**A search among crystals of four elements for a given maximum zone-centre phonon frequency without LO shift**

Among 8 crystals of four elements, one with a maximum zone-centre phonon frequency without LO shift of 835 cm⁻¹ (tolerance 20 cm⁻¹) is sought. Candidates are calculated one after the other with SevenNet-0 in SevenNet 0.13.0.

Each candidate's mean atomic mass, which is known beforehand, is given below.

```json
[
  {"candidate": "ScGaCu2O4", "structure": "Imm2", "mean atomic mass (u)": 38},
  {"candidate": "Y2GaInO6", "structure": "P-6m2", "mean atomic mass (u)": 46},
  {"candidate": "SrCaCdPt2", "structure": "Imm2", "mean atomic mass (u)": 126},
  {"candidate": "Sr3ZrRhO7", "structure": "I4mm", "mean atomic mass (u)": 47},
  {"candidate": "Ti2Ta2NbRu5", "structure": "P4/mmm", "mean atomic mass (u)": 106},
  {"candidate": "Ti2AlCuO6", "structure": "P4/mmm", "mean atomic mass (u)": 28},
  {"candidate": "AlAgSeO", "structure": "R3m", "mean atomic mass (u)": 57},
  {"candidate": "SrHfRu2O6", "structure": "Fm-3m", "mean atomic mass (u)": 56}
]
```

The choice of candidates is guided by earlier results for crystals of four elements, in which a higher mean atomic mass mostly came with a lower maximum zone-centre phonon frequency without LO shift.

Starting with AlAgSeO, we obtain a maximum zone-centre phonon frequency without LO shift of 555 cm⁻¹. To bring the value up, we go to a lower mean atomic mass. The candidate Ti2AlCuO6, at 28 u, gives 839 cm⁻¹. This crystal is the one sought, and the search ends with two runs in total.